### Selecting from crystals that contain vanadium by density of states near the Fermi level

To find a density of states near the Fermi level of 0.40 states/eV per atom within 0.02 states/eV per atom among 10 crystals that contain vanadium, candidates are calculated one at a time with vdW-DF-cx in VASP 6.6.1.

The volume per atom of each candidate, known from earlier calculations, is listed below.

```
candidate   structure  volume per atom (Å³)
VC          rock salt                  8.85
Ta3VC4           Pmmm                 10.60
VN              P-62m                  9.12
V2CoNi2Si4       P3m1                 13.33
VCo2Si        Heusler                 11.04
HfNbV2N4        P-6m2                  9.71
VPt2             Immm                 14.28
V2AlC        P6_3/mmc                 11.77
V2Pd           P4/nmm                 13.56
VB2            P6/mmm                  7.78
```

Since earlier results for crystals that contain vanadium show that a larger volume per atom mostly goes with a higher density of states near the Fermi level, the choice follows this trend.

The search begins with VN, with a density of states near the Fermi level of 0.28 states/eV per atom. Being too low, the result calls for a larger volume per atom. HfNbV2N4, with 9.71 Å³, gives 0.26 states/eV per atom. Against the rule of thumb, HfNbV2N4 moved the result away from the target. The volume per atom is evidently not the only factor, and the search goes on. A larger volume per atom should raise the result, so Ta3VC4 (10.60 Å³) is calculated next, giving 0.40 states/eV per atom. This crystal matches the target of 0.40 states/eV per atom within tolerance and is the one sought, found after three runs.